**Share of Sn replaced by Pb as a control parameter for the density of SnSe (rock salt)**

The aim was to identify the share of Sn replaced by Pb at which SnSe (rock salt) has a density of 7.647 g/cm³, within 0.100 g/cm³. To this end, PBEsol calculations were carried out with VASP. Runs can be performed only at the settings 0, 25, 50, 75 and 100 %, and no intermediate values are accessible.

A value of 7.845 g/cm³ resulted from the initial run at 75 %. As the result exceeded the target and one run does not indicate the direction, a second calculation was performed at 50 %, yielding 7.317 g/cm³. Although the target of 7.647 g/cm³ is bracketed by the results for the neighbouring settings 50 % and 75 %, both deviate from it by more than the tolerance. The best agreement is found for 75 %, with 7.845 g/cm³. By linear interpolation, the target would be reached at roughly 66 %.